# Finding a crystal with a chosen volume per atom among crystals that contain sulfur

Our task is to find, among 11 crystals that contain sulfur, a crystal with a volume per atom of 12.2 Å³, within 0.5 Å³. Each candidate gets its own PBEsol calculation in VASP 6.6.1.

The table gives the mean atomic mass of each candidate, which we know from the start:

```
candidate   structure  mean atomic mass (u)
Cd4SeS3            Cm                 78.10
CdPb3Se2S2        R3m                119.51
Ge4SnTe4S         R3m                 95.17
MgCdS2         P4/mmm                 50.21
Zn4SeS3            Pm                 54.58
Zn5TeS4          R-3m                 58.27
InBSF4          F-43m                 33.38
MgPb3S4         Pm-3m                 96.77
KInS2           I-42d                 54.51
ZnHgPbS3           C2                 94.89
TiS         NiAs type                 39.96
```

We lean on a trend from earlier results. In crystals that contain sulfur, the ones with a higher mean atomic mass mostly show a larger volume per atom, and that tells us where to look.

First up is Zn4SeS3. It comes out at 20.0 Å³.

Too high. We move to a lower mean atomic mass and take InBSF4, whose mean atomic mass is 33.38 u. It gives 12.4 Å³.

Here we find it: this is the crystal we are after.